We look for a crystal with a maximum zone-centre phonon frequency without LO shift of 796.45 cm⁻¹, give or take 20.00 cm⁻¹, among 12 crystals that contain germanium. The maximum zone-centre phonon frequency without LO shift is computed for one candidate after another, with SevenNet-0 in SevenNet.

The mean atomic mass of each candidate is known beforehand and is shown below.

| candidate | mean atomic mass (u) |
|---|---|
| HfSi5Ge2C4 (P3m1) | 43 |
| HfTiGe2O6 (Fm-3m) | 47 |
| ZrGeO4 (P2_12_12) | 38 |
| Ni8Si3Ge5 (Pm) | 57 |
| Si7Ge4C (Cm) | 42 |
| HfTiSiGe (Pm) | 82 |
| SiGe9 (R3m) | 68 |
| Si3Ge4Sn (I-42m) | 62 |
| KBaGeO3F (P-6m2) | 45 |
| ZrHfGe2 (P4/mmm) | 104 |
| Si2GeSn3Se12 (P1) | 80 |
| HfTiGe2O6 (Pmm2) | 47 |

Earlier results for crystals that contain germanium show that those with a higher mean atomic mass mostly have a lower maximum zone-centre phonon frequency without LO shift, which helps choose where to look next.

First up is KBaGeO3F, with a maximum zone-centre phonon frequency without LO shift of 767.82 cm⁻¹.

Below the target. HfSi5Ge2C4 has a lower mean atomic mass, 43 u, and gives 804.80 cm⁻¹.

With that, the crystal we were after is found, after two runs.